Tuning the biaxial strain in the (0001) plane to reach a chosen minimum direct gap for AlGaSeS (P3m1)

Task: find the biaxial strain in the (0001) plane that gave AlGaSeS (P3m1) a minimum direct gap of 1.9 eV, to within 0.1 eV. The calculations were done with r2SCAN+D3(BJ) in GPAW 26.7.0. Calculations were limited to the settings -1.2, 0, +1.2 and +2.4 %.

The search started with a run at 0 %, which gave 2.2 eV. As the first value was too high and its trend unknown, a second run was made at +2.4 %, which gave 1.6 eV.

Treating the last two results as lying on a straight line gave an estimate of about +1.2 %, so the next run was made at +1.2 %, yielding 1.9 eV. This fell within the tolerance, so the search was complete after three runs.